# Search among crystals of space group P1 that contain sulfur for a target Young's modulus

This entry searches 11 crystals of space group P1 that contain sulfur for one with a Young's modulus of 32.5 GPa, within 1.0 GPa. Candidates are calculated one by one with SevenNet-0 in SevenNet.

Formation energy for each candidate, from earlier calculations:

```
candidate,formation energy (eV/atom)
Cd10Hg2Te10SeS,-0.4501
Si2GeSn3S12,-0.3734
Li8SeS3O16,-1.8207
LiCuAgTeS3I,-0.3737
Li4Mg2Sn2SeS7,-1.0381
Li3AlGa2SO5,-1.9486
AlGa3Te2Se2S2,-0.6394
Li2SeC2SN2,-0.3652
ZnCd2HgS4,-0.5376
Al3GaTe2Se2S2,-0.7800
Cd4TeSeS2,-0.5804
```

For crystals of space group P1 that contain sulfur, earlier results indicate that the Young's modulus is mostly lower where the formation energy is higher. The search uses this to decide which candidate to try.

1. Run 1 is Li4Mg2Sn2SeS7. Its Young's modulus comes out as 37.4 GPa.
2. This is too high. The next candidate is Al3GaTe2Se2S2, whose formation energy is higher, at -0.7800 eV/atom. It gives 32.5 GPa.

This is the one that was looked for, with the target of 32.5 GPa met.